# Adjusting pressure to reach a target Fermi velocity in HgTe (rock salt)

A series of r2SCAN calculations in VASP was undertaken to establish the pressure at which the Fermi velocity of HgTe (rock salt) lies within 0.040 ×10⁵ m/s of 8.331 ×10⁵ m/s. Runs are possible at 0, 1, 2, 3 and 4 GPa and at no other settings.

The initial run was made at 0 GPa and produced 7.729 ×10⁵ m/s.

The starting setting was the most extreme one available. Its value fell short of the target. Settings on the far side do not exist, so the search moved the other way. With 1 GPa, the value is 7.953 ×10⁵ m/s.

A linear estimate from the last two results places the target at about 2.7 GPa. The run was made at 3 GPa, the closest setting available, and yielded 8.357 ×10⁵ m/s.

The result is within the tolerance, so no further runs are required.